Using SevenNet with SevenNet-0, we locate the strain along [110] under uniaxial stress at which BiVO4 (I4_1/amd) reaches a volume per atom of 14.916 Å³ to within 0.005 Å³. The available settings are limited to -2.4, -1.2, 0, +1.2 and +2.4 %.

We start at -2.4 % and obtain 14.830 Å³.

The current value is too low. Since stretching a crystal usually gives it more volume, the next run uses 0 % and gives 14.895 Å³.

From a straight line through the two most recent runs, the target lies at roughly +0.8 %. At +1.2 %, the closest available setting, we find 14.917 Å³.

This lies within the tolerance of the target, and the search ends here.